Finding the pressure that gives InNiAg2 (P3m1) a chosen volume per atom

To find where the volume per atom of InNiAg2 (P3m1) equals 15.88 Å³ within 0.05 Å³, we vary the pressure and calculate each setting with PBEsol in VASP 6.6.1. We compute this quantity only at 0, 2, 4, 6 and 8 GPa.

Starting at 0 GPa, we obtain a value of 16.44 Å³. Because pressure lowers the volume per atom and the present value is too high, we choose 2 GPa as the next setting. It gives 16.14 Å³.

The straight line through the two most recent points crosses the target at roughly 3.7 GPa. Running at 4 GPa, as close as the settings allow, gives 15.88 Å³. The result meets the tolerance, and no further runs are needed.